Which of 15 crystals of three elements has a maximum zone-centre phonon frequency without LO shift of 663.9 cm⁻¹, to within 20.0 cm⁻¹, is determined by calculating one candidate after another with PBEsol in the unnamed plane-wave code.

For each candidate, the mean nearest-neighbour distance has been obtained in earlier calculations. These values are collected in the table below.

| candidate | mean nearest-neighbour distance (Å) |
|---|---|
| Ca2SnO4 (Imma) | 2.13 |
| TaSiSb (P4/nmm) | 2.69 |
| AlGa4Co5 (P4/mmm) | 2.45 |
| ThRh2Si2 (I4/mmm) | 2.56 |
| WMoC (I4_1md) | 2.06 |
| Na6CdBr8 (Fm-3m) | 2.87 |
| ZrNiSi4 (R-3m) | 2.37 |
| Ba3Tl2O6 (I4/mmm) | 2.29 |
| MnCu2N2 (P-3m1) | 2.02 |
| BaMgAl3 (I-4m2) | 2.88 |
| AlInO3 (R32) | 1.97 |
| YAl2Si2 (P-3m1) | 2.58 |
| ThNi2Si2 (I4/mmm) | 2.48 |
| CuIr2W (P4/mmm) | 2.64 |
| Zn5Cd2S7 (R3m) | 2.34 |

Among crystals of three elements, earlier results indicate that the maximum zone-centre phonon frequency without LO shift is mostly lower where the mean nearest-neighbour distance is larger. This trend was used in selecting candidates. The search is started with ZrNiSi4, which gives 417.2 cm⁻¹. Since the value is too low, the search moves to a smaller mean nearest-neighbour distance. For AlInO3, with 1.97 Å, 666.5 cm⁻¹ is obtained. This is within the tolerance of the target, 663.9 cm⁻¹, and this crystal is therefore identified as the one sought. The search ended after two runs.